The goal is to find, among 15 crystals that contain hafnium, one with a mean nearest-neighbour distance of 2.12 Å ± 0.02 Å. Each candidate is calculated with PBEsol in SIESTA. The mean atomic mass of each candidate is already known:

| candidate | structure | mean atomic mass (u) |
|---|---|---|
| Hf8Al2C3N3 | P-3m1 | 97.50 |
| HfGaNi | P-62m | 102.30 |
| Hf2Ti3N5 | C2/m | 57.06 |
| Ba2SrHfTi2O9 | Cmmm | 52.03 |
| HfMoN2 | Pmmn | 75.61 |
| Hf2NiPtSi4 | Pm | 90.39 |
| HfTiO4 | P2_1/m | 48.39 |
| HfSnS4 | P-4m2 | 70.91 |
| HfNbPb2O6 | P4/mmm | 78.18 |
| Ba2ZrHfO6 | P4/mmm | 64.04 |
| ZrHfO4 | Pmmn | 55.62 |
| Hf3CN2 | Immm | 95.92 |
| HfTiO4 | Cmmm | 48.39 |
| HfWO4 | P2/c | 71.05 |
| ZrHf | CsCl type | 134.86 |

In earlier results for crystals that contain hafnium, the mean nearest-neighbour distance is mostly larger where the mean atomic mass is higher. The search relies on this within these crystals.

1. The search begins with ZrHf, whose mean nearest-neighbour distance is 3.04 Å.
2. The result is above the target. We move to a lower mean atomic mass and try Hf2Ti3N5 (57.06 u), which gives 2.13 Å.

With this result, the sought crystal is found and the search is complete.